### Which pressure gives LaFeO3 (R-3c) the mean nearest-neighbour distance we want

So for LaFeO3 (R-3c), we're looking for the pressure where the mean nearest-neighbour distance comes out at 2.0201 Å, within 0.0020 Å. The runs are PBEsol, done in CP2K. Runs are possible at 0, 4, 8 and 12 GPa. That's the full list.

The first run is at 0 GPa, and it gives 2.0513 Å.
So far the value is too high. We know that pressure usually brings the atoms closer together. So the next setting is 4 GPa. It gives 2.0326 Å.
The straight line through the last two results reaches the target near 6.7 GPa. So next is 8 GPa, the closest we have. That gives 2.0203 Å.
That is close enough to 2.0201 Å. The search is done after three runs.